### Selection among crystals that contain sodium by minimum direct gap

Which of the 8 crystals that contain sodium has a minimum direct gap of 4.945 eV, to within 0.200 eV? Calculations with optB86b-vdW in VASP 6.6.1 answer this, taking one candidate at a time. All calculations use structures previously relaxed with PBEsol. For every candidate the mean atomic mass is available in advance:

```json
[
  {"candidate": "Na6WSiO8", "structure": "P2", "mean atomic mass (u)": 29.87},
  {"candidate": "Na3InF6", "structure": "Fm-3m", "mean atomic mass (u)": 29.78},
  {"candidate": "NaN3", "structure": "C2/m", "mean atomic mass (u)": 16.25},
  {"candidate": "NaSbTe2", "structure": "P3m1", "mean atomic mass (u)": 99.99},
  {"candidate": "NaAuO2", "structure": "Cmcm", "mean atomic mass (u)": 62.99},
  {"candidate": "NaAlO2", "structure": "R-3m", "mean atomic mass (u)": 20.49},
  {"candidate": "NaCoO2", "structure": "R-3m", "mean atomic mass (u)": 28.48},
  {"candidate": "K3NaTe2O6", "structure": "P-3", "mean atomic mass (u)": 40.96}
]
```

In earlier results for crystals that contain sodium, the minimum direct gap mostly falls as the mean atomic mass rises: a higher mean atomic mass goes with a smaller minimum direct gap. The candidates are chosen accordingly.

The first run, on Na6WSiO8, yields 3.065 eV.

The value is below the target, which calls for a lower mean atomic mass. NaAlO2, at 20.49 u, gives 5.119 eV.

The tolerance is met, and this crystal is the one looked for. The search took two runs.